Reaching a set density in ZrHf2NbO8 (Pmm2) by changing the strain along [001] under uniaxial stress

The question is at which strain along [001] under uniaxial stress the density of ZrHf2NbO8 (Pmm2) reaches 8.12 g/cm³, within 0.01 g/cm³. We answer it with MACE-MPA-0 calculations in MACE 0.3.16. Only -1.2, 0, +1.2 and +2.4 % are possible settings for a run here.

Starting from 0 %, we obtain 8.20 g/cm³.

The current value is too high, and stretching a crystal usually lowers its density. So the next run uses +2.4 %. The result is 8.06 g/cm³.

Fit a straight line to the last two results and the target lands at roughly +1.4 %. At +1.2 %, the nearest setting, we get 8.13 g/cm³.

That lands within the tolerance around the target 8.12 g/cm³, and we stop.

Here are all of those runs together, in the order we ran them.

```
strain (%)  density (g/cm³)
0                      8.20
2.4                    8.06
1.2                    8.13
```